## Searching crystals of three elements for a wanted band gap

The question is which of 13 crystals of three elements has a band gap of 1.37 eV, within 0.30 eV. The band gap is calculated for one candidate at a time with r2SCAN in VASP 6.6.1.

The mean atomic mass of each candidate is already known and is listed below.

| candidate | mean atomic mass (u) |
|---|---|
| YbZn2F2 (P-3m1) | 68.36 |
| Ca3MgF8 (Cmmm) | 24.71 |
| LaH3O3 (P6_3/m) | 27.13 |
| BeGeSb2 (P-4m2) | 81.29 |
| La2In8Rh (P4/mmm) | 118.12 |
| KHF2 (I4/mcm) | 19.53 |
| HfSiO4 (I4_1/amd) | 45.10 |
| LuGaAs2 (P4/mmm) | 98.63 |
| AlBAs2 (R3m) | 46.91 |
| CsTe2O6 (Fd-3m) | 53.79 |
| ZnGeSb2 (P3m1) | 95.38 |
| Ga3AlAs4 (Amm2) | 66.98 |
| Ga4AsP3 (P3m1) | 55.84 |

Earlier results for crystals of three elements show that those with a higher mean atomic mass mostly have a smaller band gap. This guides the choice of the next candidate. I start with Ca3MgF8, which gives 7.44 eV. That is too high, so the next candidate should have a higher mean atomic mass: ZnGeSb2, with 95.38 u. It gives 0.00 eV. The last two results, on a straight line, call for a mean atomic mass near 82.37 u. BeGeSb2 comes closest with 81.29 u and gives 0.00 eV. The value falls short, so I move to Ga3AlAs4, where the mean atomic mass is lower (66.98 u). It gives 1.16 eV. So this is the crystal that fits the target of 1.37 eV. The search ends after four runs.